Search over biaxial strain in the (0001) plane for a target minimum direct gap in GaSe (P6_3/mmc)

This entry records the search for the biaxial strain in the (0001) plane at which the minimum direct gap of GaSe (P6_3/mmc) reaches 0.86 eV, within 0.03 eV. Each run is a PBE+D3(BJ) calculation performed in GPAW. Calculations are available only at the following settings: 0, +0.8, +1.6 and +2.4 %.

Starting at +2.4 %, the value obtained is 0.31 eV. At the extreme setting used first, the value was too low. This leaves only the settings on one side to be tried. The run at +0.8 % gives 0.66 eV. A straight line through the last two runs reaches the target at about -0.11 %. The nearest available setting is 0 %, which gives 0.85 eV. This is close enough to the target of 0.86 eV to satisfy the tolerance. The search therefore ends, having required three runs.